Goal: the thickness of a film with (001) faces at which the net spin moment per atom of Fe2Ni (I4/mmm) reaches 2.11 μB, within 0.01 μB. Calculations use r2SCAN in the unnamed plane-wave code. Before these calculations, the geometries were relaxed with PBE. The available settings are 5.5, 11.1, 16.6 and 22.2 Å. No others can be run.

The search starts at 11.1 Å, which gives 2.14 μB.
Above target. With one point the trend is unknown, so 16.6 Å is tried next. Result: 2.13 μB.
The change was in the right direction. A further step to 22.2 Å gives 2.11 μB.
The value is within the tolerance. The target was 2.11 μB. Runs made: three runs.

Below is the full list of runs, kept in the order they were made.

```
thickness (Å),net moment per atom (μB)
11.1,2.14
16.6,2.13
22.2,2.11
```